Among 12 crystals that contain niobium, I searched for a density of 6.376 g/cm³ within 0.300 g/cm³, running RPBE in SIESTA for one candidate at a time. Candidates with their known mean atomic mass:

```
candidate     structure  mean atomic mass (u)
Ti2Nb2VN5          I4mm                 40.25
Nb7Ni6             R-3m                 77.12
NbP           NiAs type                 61.94
Ta2NbVO10            Pm                 47.55
TaNbP2             Imm2                 83.95
Nb7Pt6             R-3m                140.06
NaNbO3              R3c                 32.78
Hf3NbN4            R-3m                 85.55
Sc2TaNbO8            P2                 40.98
K2TaNbO6         P4/mmm                 44.80
NbRh3        Cu3Au type                100.41
Ta2Nb2TeC2S        Pmm2                 91.42
```

Among crystals that contain niobium, a higher mean atomic mass has mostly gone with a higher density in earlier results, so the search uses that. Starting with NbRh3, the density comes out as 11.107 g/cm³. The result is too high. Ta2NbVO10, whose mean atomic mass is 47.55 u and so lower, gives 5.619 g/cm³. Fitting a line through the last two results gives a mean atomic mass of roughly 54.84 u. Of the remaining crystals, NbP comes closest with 61.94 u, and gives 6.330 g/cm³. That is close enough to 6.376 g/cm³ to be within the tolerance, so this crystal is the one sought.